Which pressure brings the minimum direct gap of ZnAu2SiS4 (I-42m) to 0.43 eV within 0.01 eV? LDA runs in GPAW 26.7.0 decide it. Before these runs, each structure was relaxed with r2SCAN. Only 0, 2, 4 and 6 GPa are available as settings.

The first setting, 0 GPa, gives 0.19 eV. Since the first run already sat at an end of the range and came out too low, the search can only move the other way. 2 GPa gives 0.27 eV.

A straight line through the last two results points to about 6.0 GPa. 6 GPa is the nearest setting and gives 0.43 eV. This lies within tolerance. No further runs are needed.